**Finding the biaxial strain in the (100) plane at which GeO2 (rutile) reaches a target volume per atom**

The task is to bring the volume per atom of GeO2 (rutile) to 9.55 Å³, within 0.02 Å³, by changing the biaxial strain in the (100) plane. Each run is a PET-OMAD-S calculation in UPET. Only a fixed set of settings can be used. These are 0, +1.5, +3 and +4.5 %.

Our first calculation is at 0 %. It yields 9.42 Å³.

So far the result is too low. Because stretching a crystal usually gives it more volume, the next setting is +1.5 %. It gives 9.55 Å³. This meets the target. The search is over after two runs.